We searched 9 films that contain iridium for one with a density of states near the Fermi level of 1.392 states/eV per atom (within 0.040 states/eV per atom). Candidates were calculated one after another with PBE in Quantum ESPRESSO 7.5.

The table below lists the mean nearest-neighbour distance of each candidate, taken from earlier calculations.

| candidate | crystal structure | film | mean nearest-neighbour distance (Å) |
|---|---|---|---|
| PtIrGe2(010) | Pmc2_1 | 18.8 Å | 2.47 |
| Ir2P(111) | – | 10 Å, Ir at the surface | 2.39 |
| MnIrSi(010) | Pnma | 7.7 Å | 2.44 |
| Co3Ir2Si5(110) | – | 10 Å, Ir at the surface | 2.41 |
| LaIrSi3(100) | I4mm | 4.3 Å | 2.54 |
| ZrIr3(111) | Cu3Au type | 11.5 Å | 2.76 |
| IrRu(11-20) | WC type | 5.5 Å | 2.57 |
| Ni2CuIr(110) | Pmmm | 4.2 Å | 2.53 |
| NiIr2(0001) | – | 13 Å, Ir at the surface | 2.58 |

Earlier results had shown that, for films that contain iridium, the mean nearest-neighbour distance and density of states near the Fermi level mostly rise together, a larger mean nearest-neighbour distance going with a higher density of states near the Fermi level. This informed the choice.

The search began with Co3Ir2Si5(110). Its density of states near the Fermi level was 0.483 states/eV per atom. This was too low, so a crystal with a larger mean nearest-neighbour distance came next: NiIr2(0001), whose mean nearest-neighbour distance is 2.58 Å. It gave 1.435 states/eV per atom. Following a straight line through the last two points, we aimed for a mean nearest-neighbour distance of about 2.57 Å. The nearest remaining crystal, IrRu(11-20) at 2.57 Å, gave 1.653 states/eV per atom. For IrRu(11-20), the value moved away from the target, which showed that the mean nearest-neighbour distance was not the only factor. We carried on with the search. Since the result was too high, we chose Ni2CuIr(110), with a smaller mean nearest-neighbour distance (2.53 Å). Its result was 1.399 states/eV per atom. So this was the crystal in question, found after four runs.